This search covered 8 crystals that contain lead and sought a minimum direct gap of 2.173 eV, within 0.080 eV. Each candidate was calculated individually with rSCAN using VASP. Values of the mean nearest-neighbour distance from earlier calculations were available for all candidates and are given below.

| candidate | structure | mean nearest-neighbour distance (Å) |
|---|---|---|
| CaTi2PbO6 | P4/mmm | 2.0937 |
| LiRePb2O6 | Fm-3m | 2.0871 |
| CdPbS2 | P3m1 | 2.6154 |
| La2SnPbO6 | R-3 | 2.1776 |
| NbPbNO2 | P4/mmm | 2.1877 |
| TaPb2BiO6 | Amm2 | 2.0699 |
| Sn4PbTe5 | I4/mmm | 3.1769 |
| Nb2SnPb3O9 | Pm | 2.0488 |

Candidates were chosen according to earlier findings for crystals that contain lead, in which a larger mean nearest-neighbour distance mostly accompanied a smaller minimum direct gap. The search started with LiRePb2O6 and obtained 1.699 eV. This result was too low, so a crystal with a smaller mean nearest-neighbour distance was taken next: Nb2SnPb3O9, with 2.0488 Å, gave 2.418 eV. As the result was too high, TaPb2BiO6 followed, with a larger mean nearest-neighbour distance of 2.0699 Å. It gave 2.193 eV. This crystal was therefore identified as the one sought, and the search ended after three runs.